Goal: find, among 11 crystals that contain tellurium, a crystal whose band gap is 1.4 eV within 0.1 eV. Calculations use PBEsol+D3(BJ) in the unnamed plane-wave code, one candidate at a time. The mean atomic mass of each candidate is already known and is listed below.

```json
[
  {"candidate": "Mo3Te6H", "structure": "Cm", "mean atomic mass (u)": 105.4},
  {"candidate": "MoTe2", "structure": "P6_3/mmc", "mean atomic mass (u)": 117.0},
  {"candidate": "Na2Te", "structure": "antifluorite", "mean atomic mass (u)": 57.9},
  {"candidate": "PtTe", "structure": "R-3m", "mean atomic mass (u)": 161.3},
  {"candidate": "Mo3Te6H", "structure": "P1", "mean atomic mass (u)": 105.4},
  {"candidate": "Li2Te", "structure": "antifluorite", "mean atomic mass (u)": 47.2},
  {"candidate": "ZnTe", "structure": "zinc blende", "mean atomic mass (u)": 96.5},
  {"candidate": "HgTe", "structure": "P3_121", "mean atomic mass (u)": 164.1},
  {"candidate": "LiInTe2", "structure": "chalcopyrite", "mean atomic mass (u)": 94.2},
  {"candidate": "TeO2", "structure": "Pbca", "mean atomic mass (u)": 53.2},
  {"candidate": "TeO2", "structure": "P2_12_12_1", "mean atomic mass (u)": 53.2}
]
```

Previous data on crystals that contain tellurium link a higher mean atomic mass to a smaller band gap in most cases, and that steers which candidate comes next.

For TeO2 (P2_12_12_1), the first candidate, the calculated band gap is 2.9 eV. Too high. Next is Mo3Te6H (P1), which has a higher mean atomic mass (105.4 u), giving 0.0 eV. A linear estimate from the last two results places the target near a mean atomic mass of 80.2 u. The closest remaining candidate is LiInTe2 (94.2 u), which gives 1.6 eV. The two most recent results, joined by a straight line, point to a mean atomic mass of roughly 95.6 u. ZnTe, with 96.5 u, is the nearest remaining candidate, and its calculation gave 1.4 eV. Found it. This crystal meets the tolerance after four runs.